For CdSe (wurtzite), the question is which thickness of a film with (10-10) faces brings the ionisation energy to 5.971 eV, within 0.002 eV. Runs with rSCAN in VASP 6.6.1 settle it. All crystal structures were first relaxed with a different method, namely PBEsol, and then used in these calculations. We are restricted to the settings 3.7, 7.5, 11.2 and 14.9 Å, since these are the only ones for which calculations can be run.

The first run, at 11.2 Å, gives 5.976 eV. Too high, then. To learn which way the value moves, a second run is made at 7.5 Å, yielding 5.970 eV. That is within the tolerance, and the search stops here.